### Which of the crystals that contain silicon has the wanted mean nearest-neighbour distance

From 12 crystals that contain silicon, find one with a mean nearest-neighbour distance of 2.130 Å, to within 0.030 Å. Candidates are calculated singly with PET-OMat-S in UPET. The table gives the known mean atomic mass of the candidates:

| candidate | structure | mean atomic mass (u) |
|---|---|---|
| NiPd2RuSi4 | Pm | 60.62 |
| Pd4PtRuSi6 | I-42m | 74.20 |
| ZrIrMo2Si4 | Pm | 73.46 |
| Ta10Si3Ge3 | Fmm2 | 131.98 |
| Co3PtSi3Ge | R3 | 66.10 |
| MgAg2SiTe4 | I-4 | 97.32 |
| Si4C | Imma | 24.87 |
| Ti2WSiO8 | Pm | 36.30 |
| NbWSi4 | C2/m | 64.85 |
| SiSn3C4 | P3m1 | 54.03 |
| Zr4Pd3PtSiGe3 | Pm | 93.77 |
| Si5Sn2C5 | Cm | 36.49 |

For crystals that contain silicon, earlier results suggest that a higher mean atomic mass mostly comes with a larger mean nearest-neighbour distance. The candidates are picked with this in mind. For NbWSi4, the first candidate, the calculation gives 2.647 Å. To bring the value down, Si4C is taken next, since its mean atomic mass is lower (24.87 u). The result is 2.130 Å. Match found. The search is complete after two runs.